# Target density of Cs2LiInCl6 (R-3m): search over share of Cs replaced by Rb

Sought: the share of Cs replaced by Rb that gives Cs2LiInCl6 (R-3m) a density of 3.159 g/cm³, within 0.020 g/cm³. All runs were made with r2SCAN in VASP. No settings other than 0, 25, 50, 75 and 100 % were considered in the calculations.

At 75 %, the first run yields 3.248 g/cm³. The value is too high. Since one run does not show which way to go, a second run is made at 50 %. It gives 3.342 g/cm³. By a linear estimate from the last two runs, the target lies at about 99 %. The run is made at the nearest available setting, 100 %, and gives 3.150 g/cm³. The target 3.159 g/cm³ is thereby reached within the tolerance, and no further runs were made.